I want to find, among 16 crystals of space group P3m1, one with a mean nearest-neighbour distance of 2.75 Å within 0.03 Å. Each candidate is calculated separately with PBEsol in the unnamed plane-wave code.

The mean atomic mass of each candidate is already known and listed below.

```
candidate,mean atomic mass (u)
TiSnO,61
Zr3Ta2MoC6,67
ZrTaCN,75
LaAgTeO,98
Cd2HgS3,87
AlGa2Sb2As,81
GeSnPb2,151
BaCdSnH2,74
Zn5CdSe2S4,60
In3SbAsN,93
TiMoGe,72
NbWMo,124
Si3Sn4C9,42
Al6CoNiCu2,41
AlWN2,60
Ba2Sr3Ta2Nb2O15,55
```

Earlier results for crystals of space group P3m1 show that those with a higher mean atomic mass mostly have a larger mean nearest-neighbour distance. I use this to choose the next candidate.

For Cd2HgS3, my first candidate, I obtain 2.53 Å. Too low. I move to a higher mean atomic mass and choose LaAgTeO (98 u), which gives 2.43 Å. This is against the rule of thumb: LaAgTeO lies further from the target. Other factors besides the mean atomic mass matter, so I keep searching. To bring the value up I need a higher mean atomic mass, so I calculate NbWMo (124 u) and find 2.74 Å. This is the crystal I was looking for, found after three runs.